At which biaxial strain in the (0001) plane does the minimum direct gap of NaInO2 (R-3m) come to 2.102 eV, within 0.007 eV? This was determined from PBEsol calculations performed in Quantum ESPRESSO. Runs are available at 0, +0.8, +1.6 and +2.4 % and at no other settings.

We began at +0.8 %, which yielded 2.057 eV. With the value too low and only one run available, the direction was uncertain, so a second calculation was carried out at +1.6 %. It gave 2.012 eV. A linear estimate based on the last two runs places the target near 0.00 %. We therefore calculated at 0 %, the closest available setting, and obtained 2.098 eV. With this value inside the tolerance, the search was concluded.